# Looking through crystals of space group I4_1/amd for a given maximum zone-centre phonon frequency without LO shift

The question is which of 11 crystals of space group I4_1/amd has a maximum zone-centre phonon frequency without LO shift of 298.4 cm⁻¹, within 20.0 cm⁻¹. I calculated the maximum zone-centre phonon frequency without LO shift for one candidate at a time, with PBEsol in the unnamed plane-wave code.

Here is the mean nearest-neighbour distance of each candidate, taken from earlier calculations.

| candidate | mean nearest-neighbour distance (Å) |
|---|---|
| MoB2 | 1.970 |
| BaAg2O2 | 2.154 |
| SrAg2O2 | 2.134 |
| Sn | 3.019 |
| ThGeO4 | 1.861 |
| Sc2N | 2.203 |
| ZnCu2O4 | 1.848 |
| W2N | 2.097 |
| PaCl4 | 2.659 |
| NbBO4 | 1.564 |
| ZrTiC2 | 2.203 |

The choice was guided by earlier results for crystals of space group I4_1/amd. In those, a larger mean nearest-neighbour distance mostly came with a lower maximum zone-centre phonon frequency without LO shift.

I started with W2N, which gives 653.1 cm⁻¹. The value is too high. Next came Sn, with a larger mean nearest-neighbour distance of 3.019 Å. That gives 133.0 cm⁻¹. Joining the last two results with a straight line, the target falls at a mean nearest-neighbour distance of about 2.726 Å. Of the remaining crystals, PaCl4 is closest, at 2.659 Å. It gives 298.7 cm⁻¹. That settles it, after three runs in total.